# Finding a crystal with a given minimum direct gap among crystals that contain silicon

The task is to find which of 13 crystals that contain silicon has a minimum direct gap of 1.4 eV, within 0.1 eV. For this, the minimum direct gap of one candidate after another is calculated with optB88-vdW, using VASP. For the relaxation of the crystal structures, which was done before these calculations, PBEsol had been used.

For all candidates, the mean atomic mass is known in advance. It is given in the table below.

| candidate | structure | mean atomic mass (u) |
|---|---|---|
| SiGe3O8 | C2/m | 31 |
| SiC | zinc blende | 20 |
| TiSiC2 | R3m | 25 |
| Si2GeO6 | C2 | 25 |
| SiO2 | C2/c | 20 |
| HfSiO4 | P-3m1 | 45 |
| Si3GeO8 | Immm | 24 |
| Si2Ge3Sn | C222 | 65 |
| Zr3Si3N8 | P-6 | 34 |
| Li4SiCS6 | C2 | 22 |
| SiC | P3m1 | 20 |
| Cd4SiGeO8 | I-4 | 48 |
| SiGeO4 | Pmn2_1 | 27 |

The choice of candidates can be guided by earlier results for crystals that contain silicon. In those, the minimum direct gap was mostly smaller when the mean atomic mass was higher.

A value of 3.3 eV is obtained for SiC (P3m1), the first candidate.

The result lies above the target. For this reason Zr3Si3N8 is taken next, as its mean atomic mass is higher (34 u). A value of 2.2 eV is obtained.

The next candidate is chosen with a straight line through the last two results, which meets the target at a mean atomic mass of about 44 u. This is closest to HfSiO4 (45 u), which gives 3.7 eV.

The result for HfSiO4 has moved away from the target, against the rule of thumb. So mean atomic mass is not all that counts, and the search is continued. A higher mean atomic mass should bring the value down, so Si2Ge3Sn is chosen, with 65 u. Its result is 0.3 eV.

A lower mean atomic mass should bring the value up, so Cd4SiGeO8 is chosen, with 48 u. Its result is 1.4 eV.

The target of 1.4 eV is met by Cd4SiGeO8, for which 1.4 eV is obtained. In total, five runs were needed.